# Tuning the mean nearest-neighbour distance of Zr2Ti2NbN5 (Immm) through the biaxial strain in the (100) plane

At which biaxial strain in the (100) plane does the mean nearest-neighbour distance of Zr2Ti2NbN5 (Immm) reach 2.1729 Å, within 0.0009 Å? Calculations with vdW-DF-cx in SIESTA should answer this. The choice is limited to -1.5, 0, +1.5 and +3 %. Settings in between can't be run.

The first run, at 0 %, gives 2.1799 Å. So far the result is too high. We know that stretching a crystal usually moves its atoms apart. That points to -1.5 %, which gives 2.1725 Å. That matches 2.1729 Å within the tolerance, so no more runs are needed.